The task is to find the pressure at which Ga2InBN4 (Cm) has a band gap of 1.167 eV, within 0.008 eV. For this, calculations are made with PBEsol in the unnamed plane-wave code. Calculations can be run only at the following settings: 0, 5, 10 and 20 GPa.

First, the calculation is run at 0 GPa, giving 1.115 eV. The first run was made at an end of the range, and the value obtained was too low. Only the settings on one side therefore remain, so 10 GPa is tried next. It gives 1.217 eV. If a straight line is drawn through the last two results, the target is reached at about 5.1 GPa. The run is made at the nearest available setting, 5 GPa, and gives 1.171 eV. The difference from the target, 1.167 eV, is now within the tolerance, so the search can be ended.